Finding the share of W replaced by Au that gives W (bcc) a desired density

Calculations with PBE in the unnamed plane-wave code are used to determine the share of W replaced by Au at which W (bcc) reaches a density of 18.20 g/cm³, allowing a deviation of 0.04 g/cm³. Calculations are available only at 0, 37.5, 62.5, 87.5 and 100 %, so the answer can be given only in terms of these settings.

The first setting tried is 87.5 %, which gives 18.35 g/cm³. With the value too high and only one point available, it is unclear which way the setting should move, so a further run is made at 62.5 %, where the result is 18.56 g/cm³.

The change took the result further from the target, so the next calculation is made on the other side, at 100 %, and returns 18.18 g/cm³. With this value inside the tolerance, the search is complete, having taken three runs in total.